This section searches for the share of Ge replaced by Si that gives Ge3N4 (P31c) a band gap of 3.808 eV, within 0.080 eV, using LDA in the unnamed code. The workflow can run calculations only at 0, 25, 66.7, 75 and 100 %.

We start at 100 % and obtain 4.582 eV.

With the first result too high and the first setting already at the edge of the range, there is only one direction left to search. Running 75 % next gives 4.063 eV.

From a straight line through the last two points, the target should lie near 62.7 %. The nearest setting we can use is 66.7 %, and it gives 3.852 eV.

The result is within the tolerance, which ends the search.